This search looks for the strain along [0001] under uniaxial stress at which the band gap of GaInCu2O4 (P-3m1) comes to 0.415 eV, to within 0.004 eV. WC calculations, run in ABINIT 10.8.3. Structures were relaxed beforehand with PBEsol. Only 0, +0.5, +1 and +1.5 % are open for calculation.

Starting at 0 %: 0.444 eV. Too high on the first run, which already used an extreme setting. The search can only continue on the opposite side. +0.5 % gives 0.415 eV. Close enough to the target of 0.415 eV. Search finished.